Sought: the strain along [0001] under uniaxial stress at which the mean nearest-neighbour distance of Mg5ZnTe6 (P-31m) reaches 2.939 Å, within 0.001 Å. This is answered by calculations with HISS+SOC in the unnamed code. No settings other than -2, -1, 0, +1 and +2 % are available for runs.

At 0 %, the first result is 2.934 Å. The value so far is too low. Since stretching a crystal usually moves its atoms apart, +2 % was run next. It gave 2.944 Å.

A linear estimate from the last two runs puts the target near +1.0 %. The closest setting available is +1 %, which gives 2.939 Å. The target of 2.939 Å is met within the tolerance. The search is complete after three runs.